Calculations with PBE in CP2K determine the pressure that brings the volume per atom of GaCuO2 (P3m1) to 12.258 Å³ within 0.040 Å³. Only the settings 0, 2, 4 and 6 GPa are available for runs.

At 2 GPa the value is 12.478 Å³. Current value: too high. Because pressure lowers the volume per atom, the search moves to 4 GPa and obtains 12.250 Å³. That matches 12.258 Å³ within tolerance, and the search stops here, after two runs. Interpolating between runs gives about 3.93 GPa for exactly 12.258 Å³.